For Ge2SeS (single layer), the strain along the line at right angles to a shortest lattice vector under uniaxial stress is varied until the electron affinity reaches 3.594 eV within 0.008 eV, with each run calculated by LDA in GPAW. The choice is limited to 0, +0.5, +1 and +2 %, because runs were possible only at these settings.

Starting at 0 % gives a value of 3.526 eV.

With the first run at the limit of the range and its value too low, only the settings on the far side were left to try. +0.5 % came next and gave 3.549 eV.

A linear estimate from the last two runs puts the target at about +1.48 %, so the next run is at +1 %, the nearest setting available. It gives 3.571 eV.

The last two runs give a linear estimate of about +1.52 %. The nearest setting to this is +2 %, where the result is 3.610 eV.

Settings +1 % and +2 % are neighbours, and their results bracket 3.594 eV. Since neither result falls within the tolerance, no setting was found. The closest result, 3.610 eV, belongs to +2 %. A linear estimate places the target at about +1.59 %.